**Screening of crystals with the fluorite structure for a chosen value of the formation energy**

Among 11 crystals with the fluorite structure, I look for a formation energy of −1.724 eV/atom within 0.050 eV/atom. Each candidate is calculated in turn with WC in Quantum ESPRESSO 7.5.

I start from the mean nearest-neighbour distance values of the candidates, known from earlier calculations and collected in the following table.

```
candidate	mean nearest-neighbour distance (Å)
SiO2	1.9719
RuSi2	2.4433
ZnIn2	2.8189
GaIn2	2.9046
SrH2	2.4979
CoMo2	2.4586
ZnGa2	2.5873
CoSi2	2.3044
WSi2	2.5343
NiSi2	2.3396
AlMo2	2.5594
```

In earlier results for crystals with the fluorite structure, candidates with a larger mean nearest-neighbour distance mostly showed a higher formation energy. I choose the next candidate accordingly.

For the first candidate, AlMo2, the calculation gives 0.897 eV/atom.

Since the value is too high, the next candidate should have a smaller mean nearest-neighbour distance. I take SiO2 (1.9719 Å), which yields −1.701 eV/atom.

This crystal matches the target of −1.724 eV/atom within the tolerance, so it is the one I was looking for. The search took two runs.